This part of the data set looks for a crystal among 11 crystals of three elements whose maximum zone-centre phonon frequency without LO shift is 348.5 cm⁻¹, to within 20.0 cm⁻¹. Candidates are calculated one after the other with PBE in Quantum ESPRESSO. Earlier calculations give the bulk modulus of each candidate, and these values are listed in the following table.

| candidate | structure | bulk modulus (GPa) |
|---|---|---|
| Ti3NbN4 | Pm-3m | 286.2 |
| Rb3BrCl2 | P-6m2 | 13.2 |
| NbFeSb | half-Heusler | 165.0 |
| Sc2BiN3 | Immm | 160.8 |
| Al2CuRh | P4/mmm | 152.5 |
| Mg3Se2S | P3m1 | 48.1 |
| TiSiC2 | P6_3mc | 178.9 |
| Tl3ICl2 | P-6m2 | 16.5 |
| TaNbP2 | Imm2 | 196.7 |
| ScInN2 | R3m | 127.8 |
| AlIn2N3 | P-3m1 | 183.8 |

For crystals of three elements, earlier results show that the bulk modulus and the maximum zone-centre phonon frequency without LO shift mostly rise together, with a higher bulk modulus usually meaning a higher maximum zone-centre phonon frequency without LO shift. This pattern guided which candidates were tried. The search starts with Sc2BiN3, whose maximum zone-centre phonon frequency without LO shift comes out at 488.6 cm⁻¹. Since the value lies above the target, the search moves to a lower bulk modulus and takes Al2CuRh (152.5 GPa), which yields 353.6 cm⁻¹. This crystal is the one that was looked for, and the search stopped here.